## Finding the strain along [010] under uniaxial stress at which MgZnO2 (Pmn2_1) reaches a target volume per atom

The aim of this numerical experiment is to find the strain along [010] under uniaxial stress at which the volume per atom of MgZnO2 (Pmn2_1) reaches 12.154 Å³, within 0.006 Å³, using PBE calculations in VASP. Within the present set of calculations, the setting can take only the values -3, -2, -1 and 0 %, and values in between are not accessible.

Starting at 0 %, we obtain 12.277 Å³. As the current result is too high and stretching a crystal usually gives it more volume, the search continues on the side this indicates, with -2 %. That run gives 12.194 Å³. The linear estimate from the last two runs places the target at roughly -3.0 %, so the next run is made at -3 %, the nearest setting available. It gives 12.152 Å³. The target of 12.154 Å³ is thus met within the tolerance, which concludes the search.